Adjustment of biaxial strain in the (0001) plane to reach the required in-plane stress of SiC (R3m)

The task was to find the biaxial strain in the (0001) plane at which the in-plane stress of SiC (R3m) reached -3.3 GPa, within 0.6 GPa. This was determined with PET-OMat-S calculations in UPET. Only the settings -1, -0.5, +0.5 and +1 % were available for runs.

Run one was done at +0.5 % and gave 2.8 GPa. The last result was too high. The next setting, -1 %, was chosen on the side indicated by the fact that more stretching needs more tensile stress. It gave -6.1 GPa. A linear estimate from the last two results put the target at about -0.53 %. The run was made at -0.5 %, the closest setting, and gave -3.0 GPa. The result met the target of -3.3 GPa within the tolerance, so no further runs were made.